Here the task was to find, among 9 films with (110) faces, a crystal with an electron affinity of 2.8 eV (tolerance 0.1 eV). We worked through them one by one with rSCAN calculations in GPAW. The structures we used had already been relaxed with r2SCAN, a different method from the one used here.

Here is the band gap for each candidate, as known from earlier calculations.

```
candidate,crystal structure,film,band gap (eV)
AlAs(110),zinc blende,6.1 Å,0.59
AgGaS2(110),I-42d,12.0 Å,2.04
HgSe(110),zinc blende,8.7 Å,0.87
SnC(110),zinc blende,"8.9 Å, H-capped",2.07
Al3SbAs2(110),–,"12 Å, Sb at the surface",0.72
Al3As2P(110),–,"12 Å, P at the surface",1.36
NaLiSiH6(110),F-43m,10.0 Å,2.27
Al3As2N(110),–,"12 Å, N at the surface",0.22
GaP(110),zinc blende,13.6 Å,1.26
```

We relied on a trend from earlier results for films with (110) faces: a larger band gap mostly came with a smaller electron affinity.

Our first calculation was for AlAs(110) and gave an electron affinity of 5.0 eV. To bring the value down, the next pick had a larger band gap. It was NaLiSiH6(110), whose band gap was 2.27 eV, and the result was 2.8 eV. That matched the target of 2.8 eV, and the search ended after two runs.